# Tuning the density of LuRu3B2 (P6/mmm) through the biaxial strain in the (0001) plane

At which biaxial strain in the (0001) plane does the density of LuRu3B2 (P6/mmm) come to 11.202 g/cm³, within 0.040 g/cm³? This question is answered here with r2SCAN calculations in GPAW. Only the settings -3, -1.5, 0, +1.5 and +3 % were available for the runs.

Starting at 0 %, the calculation returns 10.749 g/cm³.

It is known that stretching a crystal usually lowers its density. As the current value was too low, this pointed towards -3 %, and that run returned 11.191 g/cm³. This meets the target of 11.202 g/cm³ within the tolerance, which brought the search to an end.